### Share of Se replaced by S required for a chosen lattice parameter b in In2TeSe (single layer)

Using GPAW 26.7.0 at the r2SCAN level, we searched for the share of Se replaced by S giving In2TeSe (single layer) a lattice parameter b of 21.4394 Å, within 0.0200 Å. We can carry out calculations at 0, 33.3, 66.7 and 100 %, and at no other settings.

A first calculation at 0 % yields 21.6058 Å. Starting from an extreme setting gave a value above the target. That leaves only the settings on one side, and 33.3 % comes next, at 21.4282 Å. Close enough to 21.4394 Å, so the search is complete. Between the runs, an exact 21.4394 Å corresponds to roughly 31.2 %.